Among 11 crystals that contain sulfur, which one reaches a density of 5.9 g/cm³ within 0.2 g/cm³? The density is calculated for a single candidate at a time, using revPBE+D4 in GPAW.

The table below lists the known mean atomic mass of each candidate.

```
candidate,structure,mean atomic mass (u)
PtS2,CdI2 type,86.4
ZnS,wurtzite,48.7
HfS2,CdI2 type,80.9
SnS2,CdI2 type,60.9
ZrS2,CdI2 type,51.8
BeS,zinc blende,20.5
TaS2,CdI2 type,81.7
MnS,zinc blende,43.5
WS2,P6_3/mmc,82.7
ZrS,rock salt,61.6
MoS2,P-3m1,53.4
```

Within crystals that contain sulfur, earlier results show the mean atomic masses and densities mostly rising together, with a higher mean atomic mass usually meaning a higher density. This is what guides our choice.

ZnS goes first, with a density of 4.2 g/cm³.

Since this falls short, the next candidate should have a higher mean atomic mass. We take ZrS, with 61.6 u, and get 5.9 g/cm³.

This crystal meets the target of 5.9 g/cm³ within the tolerance, which ends the search after two runs.